## Density of W2Mo2BP (P2_1) as a function of strain along [100] under uniaxial stress

We want the strain along [100] under uniaxial stress at which W2Mo2BP (P2_1) has a density of 11.79 g/cm³, give or take 0.01 g/cm³. I used PET-MAD-S 1.6 in UPET 0.3.1 to find it. The settings available to me are 0, +0.5, +1 and +1.5 %, and nothing in between.

The first run, at 0 %, gives 11.86 g/cm³. Right now the value is too high. Since stretching a crystal usually lowers its density, I moved to +1 %. The value there is 11.81 g/cm³. Drawing a straight line through the last two points puts the target near +1.40 %. The nearest setting I can use is +1.5 %. It gives 11.78 g/cm³. That is close enough to the target of 11.79 g/cm³, and I stopped there.